The task: find the strain along [001] under uniaxial stress at which BaTiO3 (Amm2) has a uniaxial stress of 1.5 GPa, give or take 0.3 GPa. Each trial is a PBEsol calculation run in VASP. For this exercise, a calculation can be done at -1.5, -0.75, +0.75 and +1.5 %, but not in between or beyond these values.

At +1.5 %, the first calculation gives 2.4 GPa.
The current value is too high, and more stretching needs more tensile stress. Both together point to −0.75 % as the next setting. Running it gives −1.4 GPa.
A straight line through the last two runs reaches the target at about +0.97 %. The nearest available setting is +0.75 %, and it gives 1.3 GPa.
The result falls within the tolerance, so the search is finished after three runs.